On the strain along [111] under uniaxial stress required for a given volume per atom of Si (diamond)

The aim was a volume per atom of 19.668 Å³ for Si (diamond), to within 0.020 Å³, by adjusting the strain along [111] under uniaxial stress. The calculations used PBEsol in Quantum ESPRESSO. Runs are possible at -3, -2, -1 and 0 % and at no other settings.

At 0 %, the calculation gives 20.037 Å³. Because stretching a crystal usually gives it more volume, and the current value is too high, the appropriate next step is -1 %. The run there gives 19.913 Å³. A straight line through the last two runs reaches the target at about -3.0 %. The nearest available setting is -3 %, which gave 19.670 Å³. This agrees with 19.668 Å³ within the tolerance, so no further runs are needed.

For completeness, the runs are listed here in the order in which they were done.

```
strain (%)  volume per atom (Å³)
0                         20.037
-1                        19.913
-3                        19.670
```